**Step by step: choosing the pressure for a wanted lattice parameter a in Ti3VO8 (P-4m2)**

The task: find the pressure at which Ti3VO8 (P-4m2) has a lattice parameter a of 3.778 Å, give or take 0.002 Å. Calculations with PBE, run in Quantum ESPRESSO 7.5, will answer it. You cannot pick any value you like here. Runs are possible at 0, 2.5, 5 and 7.5 GPa, and at no other settings.

At 0 GPa, the first run comes out at 3.781 Å.
So far the value is too high. Since pressure usually shortens the lattice parameters, the next setting should lie on the side this points to, so we try 5 GPa. It gives 3.766 Å.
Since the results at 0 GPa and 5 GPa fall on either side of the target, 2.5 GPa is a sensible next step. It gives 3.773 Å.
The search ends without a match. The target of 3.778 Å lies between the results for 0 GPa and 2.5 GPa, which are neighbouring settings, but neither result is within the tolerance. The closer one is 0 GPa, with 3.781 Å. A straight line between the two results reaches the target at about 0.9 GPa.